Which crystal fits? A target volume per atom among crystals that contain gallium

The task is to find a crystal among 8 crystals that contain gallium whose volume per atom is 25.22 Å³. A deviation of 0.50 Å³ is allowed. We calculate one candidate after another with MACE-MPA-0 in MACE 0.3.16.

For all candidates, the mean atomic mass is known in advance. It is listed below.

\begin{tabular}{lrr}
\hline
candidate & structure & mean atomic mass (u) \\
\hline
NdGaO3 & cubic perovskite & 52 \\
GaInAsP & Pc & 73 \\
Na2AlGaO4 & P-3m1 & 26 \\
GaB2As3 & Imm2 & 53 \\
GaAu2Sn2Sb & P-4m2 & 137 \\
Ga2InN3 & Cm & 49 \\
GaIn6As7 & R3 & 92 \\
LuGaO3 & I4/mcm & 59 \\
\hline
\end{tabular}

We know something about crystals that contain gallium from earlier results. Their mean atomic mass and volume per atom mostly rise together. So a candidate with a higher mean atomic mass likely has a larger volume per atom.

1. Ga2InN3 is calculated first. Its volume per atom is 13.01 Å³.
2. This is too low. So we pick a crystal with a higher mean atomic mass: GaIn6As7, with 92 u. It gives 28.85 Å³.
3. The last two results give a linear estimate. The target should lie at a mean atomic mass of about 82 u. Among those left, GaInAsP is closest at 73 u. It yields 25.02 Å³.

The value agrees with 25.22 Å³ within the tolerance. So this crystal is the one we wanted.